At what pressure is the mean nearest-neighbour distance of AgAu4Pd (P-6m2) equal to 2.637 Å, within 0.003 Å? PBEsol calculations in VASP give the answer. Calculations can be done at 0, 3, 6, 9 and 12 GPa and at no other setting.

The search starts at 6 GPa, with a result of 2.651 Å. The value so far is too high. Since pressure usually brings the atoms closer together, the next setting is 12 GPa. It gives 2.626 Å. The last two results, joined by a straight line, hit the target at about 9.4 GPa. A run at 9 GPa, the nearest setting, gives 2.638 Å. This meets the target of 2.637 Å within the tolerance, and the search ends after three runs.